# Determination of the biaxial strain in the (0001) plane at which Mg4TeSeS2 (P3m1) attains a target maximum zone-centre phonon frequency without LO shift

The biaxial strain in the (0001) plane at which the maximum zone-centre phonon frequency without LO shift of Mg4TeSeS2 (P3m1) reaches 381.32 cm⁻¹, within 1.00 cm⁻¹, was sought by calculations at the PBE level with VASP 6.6.1. Only the settings -4.5, -3, -1.5 and 0 % can be used for the runs.

At 0 %, a value of 375.12 cm⁻¹ was obtained in the first run. A value below the target was obtained in the first run, which used a setting at one end of the range. The search is therefore continued on the one remaining side, with −1.5 %. The result is 381.74 cm⁻¹. This lies within the tolerance, and the search is ended.